Which pressure yields the wanted lattice parameter a for Sr2TiIrS6 (I4/m)

Task: find the pressure at which the lattice parameter a of Sr2TiIrS6 (I4/m) reaches 6.2193 Å, within 0.0060 Å. Calculations with PBE in VASP 6.6.1 answer this. The available settings are 0, 1.5, 3 and 6 GPa, and nothing in between can be run.

Run one: 0 GPa, giving 6.2889 Å.

The value so far is too high. Since pressure usually shortens the lattice parameters, the next setting is 3 GPa. It gives 6.2234 Å. Close enough to 6.2193 Å. The search stops after two runs.